## Reaching a target in-plane stress for MgZnO2 (P3m1) by adjusting the biaxial strain in the (0001) plane

In this example we search for a value of the biaxial strain in the (0001) plane. At that value, the in-plane stress of MgZnO2 (P3m1) should be 2.0 GPa, give or take 0.4 GPa. We use WC in GPAW for every run. Only the following settings can be chosen for a run: -2, -1, +1 and +2 %.

Our starting point is -1 %. There the calculation gives -2.1 GPa.

The current value is too low. Here the physics helps, since more stretching needs more tensile stress. The next setting is therefore +1 %. It gives 1.8 GPa. This is within the tolerance. So the search stops here.